For H4C8N (P-1), the pressure is varied until the volume per atom is within 0.050 Å³ of 9.220 Å³. The runs use r2SCAN+D3(BJ) in the unnamed code. Only the following settings can be computed: 0, 0.5, 1, 1.5 and 2 GPa.

The first run, at 2 GPa, gives 9.054 Å³. The next run uses 1 GPa and gives 9.453 Å³. It was chosen because the value so far is too low and pressure lowers the volume per atom.

Fitting a straight line to the last two results puts the target near 1.58 GPa. The run is made at 1.5 GPa, the nearest available setting, giving 9.237 Å³. With this result the target of 9.220 Å³ is met within the tolerance, after three runs in total.